### Search among crystals of two elements for a target density

Which of 10 crystals of two elements has a density of 2.3 g/cm³, within 0.2 g/cm³? To answer this, PBE calculations in the unnamed plane-wave code were run for one candidate at a time.

The candidates and their known mean atomic masses are listed below.

| candidate | mean atomic mass (u) |
|---|---|
| Pt2Se (Pnnm) | 156.4 |
| AlSn4 (P6/mmm) | 100.4 |
| LiH (rock salt) | 4.0 |
| MgO (NiAs type) | 20.2 |
| AlO6 (P-3m1) | 17.6 |
| Li2B3 (P6/mmm) | 9.3 |
| ZrB2 (I4/mmm) | 37.6 |
| Be3Tl (P6/mmm) | 57.9 |
| MoTe2 (Cmmm) | 117.0 |
| OsF3 (ReO3 type) | 61.8 |

Earlier data on crystals of two elements linked a higher mean atomic mass with a higher density in most cases. This relation, limited to crystals of two elements, directed the search.

First, Li2B3 was calculated. Its density came out as 1.7 g/cm³. The result lay below the target. The next candidate, MgO, had a higher mean atomic mass (20.2 u) and gave 3.4 g/cm³. A linear estimate from the last two results placed the target near a mean atomic mass of 13.1 u. The closest candidate left was AlO6, at 17.6 u, which gave 2.4 g/cm³. The match was found here, after three runs.